# The defect formation energy we want: a search through point defects in crystals that contain gold

I search 8 point defects in crystals that contain gold for a defect formation energy of 6.0 eV, within 0.1 eV. Each candidate gets its own PBEsol calculation in GPAW 26.7.0.

From earlier calculations, the candidates have the following values of maximum shift of a host atom.

| candidate | crystal structure | defect | max. shift of a host atom (Å) |
|---|---|---|---|
| CdAu | R-3m | Cd-on-Au antisite, cell of 32 atoms | 0.055 |
| CoAu3 | Cu3Au type | Co vacancy, cell of 31 atoms | 0.010 |
| Au | fcc | Au interstitial, cell of 28 atoms | 0.410 |
| InAu2Sn2Sb | P-4m2 | Sn-on-Sb antisite, cell of 24 atoms | 0.033 |
| Na3AuS2 | R-3c | H interstitial, cell of 25 atoms | 0.185 |
| Ga2Au | antifluorite | Ga-on-Au antisite, cell of 24 atoms | 0.030 |
| MnAuSn | half-Heusler | Au vacancy, cell of 23 atoms | 0.259 |
| AgAuTe4 | P2/c | Ag-on-Au antisite, cell of 24 atoms | 0.033 |

I let earlier results for point defects in crystals that contain gold guide the choice. In those, the defect formation energy is mostly higher where the maximum shift of a host atom is larger. For the Sn-on-Sb antisite in InAu2Sn2Sb, the first candidate, the defect formation energy comes out at -0.3 eV. The result falls short, so a crystal with a larger maximum shift of a host atom comes next. For the Au vacancy in MnAuSn (0.259 Å) I get 1.6 eV. Since the result lies below the target, I pick the Au interstitial in Au, whose maximum shift of a host atom is larger at 0.410 Å. It gives 6.0 eV. This meets the target 6.0 eV within the tolerance, and the search ends with this crystal.